Out of 14 point defects in crystals that contain caesium we seek one whose substitution energy is 1.54 eV to within 0.20 eV, computing the substitution energy for one candidate at a time with r2SCAN in the unnamed plane-wave code.

Before the search starts, the change in volume per atom of the candidates is already available from earlier calculations. The values are collected here.

```
candidate   crystal structure                                                               defect  change in volume (%)
Cs2RbF3                  Fmmm  Se-doped, −1.2% biaxial strain in the (110) plane, cell of 30 atoms                 2.484
Cs2TeCl6                Fm-3m                                           Bi-doped, cell of 36 atoms                −0.206
CsAgF3                 I4/mcm                                           Rb-doped, cell of 30 atoms                −1.105
CsAgC2               P4_2/mmc                                           As-doped, cell of 32 atoms                 0.085
Cs2PtI6                 Fm-3m                                           Ga-doped, cell of 36 atoms                −0.536
CsPH2O4                P2_1/m                                           Ge-doped, cell of 32 atoms                 6.453
Cs2SiF6                 Fm-3m                                           Ge-doped, cell of 36 atoms                 0.799
CsCaH3                   R-3m    Na-doped, −1% biaxial strain in the (111) plane, cell of 35 atoms                 0.403
Cs3RbF4                 Pm-3m                                           Ba-doped, cell of 32 atoms                 3.599
Cs4AgAu3O4               Fmm2                                           Co-doped, cell of 36 atoms                −0.609
CsOs2O6                 Fd-3m                                            C-doped, cell of 36 atoms                 0.818
Cs2LiYCl6               Fm-3m                                           Rb-doped, cell of 40 atoms                −0.507
Cs2AlAgCl6              Fm-3m                                           Ge-doped, cell of 40 atoms                 1.112
Cs2PdC2                 P-3m1                                           Ga-doped, cell of 30 atoms                 4.289
```

Earlier results for point defects in crystals that contain caesium show that those with a larger change in volume per atom mostly have a higher substitution energy. This guides the choice of the next candidate.

Candidate 1 is Bi-doped Cs2TeCl6, giving −0.63 eV. The value is too low, so the search turns to a larger change in volume per atom: Se-doped Cs2RbF3, at 2.484 %, gives 4.98 eV. A straight line through the last two results puts the target at a change in volume per atom of about 0.835 %. Of the remaining candidates, C-doped CsOs2O6 comes nearest (0.818 %), and it gives 3.72 eV. Because the last result exceeds the target, As-doped CsAgC2 is taken next for its smaller change in volume per atom of 0.085 %. Its result is 1.61 eV. That is within the tolerance, so this is the crystal the search was meant to find.